Among 14 crystals that contain scandium, the search is for a crystal with a band gap of 1.5 eV, allowing 0.1 eV. Each candidate's band gap is computed in turn with LDA in PySCF. Relaxation of the crystal structures preceded these calculations and was carried out with PBEsol. The candidates are listed below together with their mean atomic mass, which is known beforehand.

```
candidate     structure  mean atomic mass (u)
Sc2AlGaN4          P3m1                  30.3
ScAl3O6           P-3m1                  22.2
Sc2InN3           P-3m1                  41.1
LaScAl2O6           R32                  33.4
CaSc2Sn2           P4mm                  73.5
LuScGa2O6         P-3m1                  45.5
ScInN2           P4/mmm                  46.9
ScAlGa2O6            R3                  30.7
RbScS2             R-3m                  48.6
LiScS2             R-3m                  29.0
LaScO3             P3m1                  46.4
ScPd3        Cu3Au type                  91.1
ScPdSb     half-Heusler                  91.0
ScTaO4            P-4m2                  48.3
```

Earlier results for crystals that contain scandium show that those with a higher mean atomic mass mostly have a smaller band gap, and this guides the choice among the candidates.

Beginning with ScPdSb, the band gap is found to be 0.3 eV.

Too low, then. Moving to a lower mean atomic mass leads to CaSc2Sn2 (73.5 u), for which the calculation returns 0.0 eV.

Contrary to expectation, CaSc2Sn2 lies further from the target. The mean atomic mass alone does not decide the outcome, and the search goes on. With the value below the target, RbScS2 is chosen for its lower mean atomic mass of 48.6 u. Its result is 1.5 eV.

That matches the target of 1.5 eV, so this crystal is the one being looked for.